### Locating the share of As replaced by P at which AlInAs2 (Cm) reaches a target band gap

Calculations with HSE06@PBE in GPAW determine at which share of As replaced by P the band gap of AlInAs2 (Cm) comes to 2.28 eV within 0.02 eV. Before computing these values, we optimize the structures with r2SCAN. The available settings are limited to 0, 16.7, 50, 83.3 and 100 %.

At 0 %, the first calculation yields 1.29 eV.

Since the first run starts from the edge of the range and gives too low a value, the search can only move one way. The run with 50 % follows and gives 1.81 eV.

The last two runs define a straight line that meets the target at about 95 %. We therefore calculate at 100 %, the nearest option, which gives 2.28 eV.

The search therefore ends after three runs, since the result falls within the tolerance.

The table below lists all runs described above in the order in which we performed them.

| share replaced (%) | band gap (eV) |
|---|---|
| 0 | 1.29 |
| 50 | 1.81 |
| 100 | 2.28 |